At which share of S replaced by Se does the density of Sn2Pb3S5 (C2/m) reach 6.750 g/cm³, within 0.030 g/cm³? Calculations with PET-OMat-S in UPET 0.3.1 answer this. Calculations can be run at 0, 40, 60, 80 and 100 % only.

The search starts at 60 %, with a result of 6.819 g/cm³. Too high, with no direction known from one run. A second run at 0 % yields 6.456 g/cm³. By a straight line through the last two runs, the target lies near 49 %. At 40 %, the nearest available setting, the result is 6.745 g/cm³. This is within the tolerance. The search is complete after three runs.